Target: a maximum zone-centre phonon frequency without LO shift of 444.2 cm⁻¹, within 20.0 cm⁻¹, among 12 crystals of four elements. Each candidate is calculated separately with PBEsol in VASP. From earlier calculations, the volume per atom of each candidate is already known:

| candidate | structure | volume per atom (Å³) |
|---|---|---|
| NbVAg2O6 | Fm-3m | 11.348 |
| Ga2InSbN2 | Imm2 | 16.911 |
| BeAg2PbS4 | I-42m | 21.245 |
| Ga2Cu2TeS3 | C2 | 20.190 |
| In4SbAs2P | R3m | 29.050 |
| Mg2HfTiO6 | I4/m | 11.170 |
| MgZn3CdSe5 | Imm2 | 24.234 |
| SiGeN2O | Cm | 12.824 |
| Ba2CuIO2 | R-3m | 26.831 |
| Zn3HgTe2Se2 | Pmm2 | 26.659 |
| HfHgCO | P3m1 | 16.704 |
| Al2GaP2N | Imm2 | 16.711 |

The choice leans on earlier results for crystals of four elements, where a larger volume per atom has mostly meant a lower maximum zone-centre phonon frequency without LO shift.

SiGeN2O goes first and comes out at 979.4 cm⁻¹. Too high. Going to a larger volume per atom, I picked Zn3HgTe2Se2 (26.659 Å³), which gives 209.6 cm⁻¹. The last two results, joined by a straight line, point to a volume per atom of about 22.443 Å³. Among the candidates left, BeAg2PbS4 is nearest, with 21.245 Å³, and gives 564.5 cm⁻¹. A linear estimate from the two most recent results suggests a volume per atom of approximately 23.080 Å³. The nearest remaining candidate is MgZn3CdSe5, with 24.234 Å³, which yields 325.5 cm⁻¹. Nothing found after four runs. The goal was 444.2 cm⁻¹, and the results point to a volume per atom somewhere between 21.245 Å³ and 24.234 Å³. No candidate left to try sits in that range. The nearest value came from MgZn3CdSe5, with 325.5 cm⁻¹.